NiSi (P2_13) and the strain along [111] under uniaxial stress needed for a target volume per atom

We look for the strain along [111] under uniaxial stress that brings the volume per atom of NiSi (P2_13) to 11.43 Å³, within 0.01 Å³, using PBE calculations in VASP. Only the settings -4.5, -3, -1.5 and 0 % are available for calculation.

The search opens at 0 % with a result of 11.53 Å³. The current value is too high. It is known that stretching a crystal usually gives it more volume, so the search shifts to -3 % and finds 11.43 Å³. The value falls inside the tolerance around the target, which ends the search after two runs.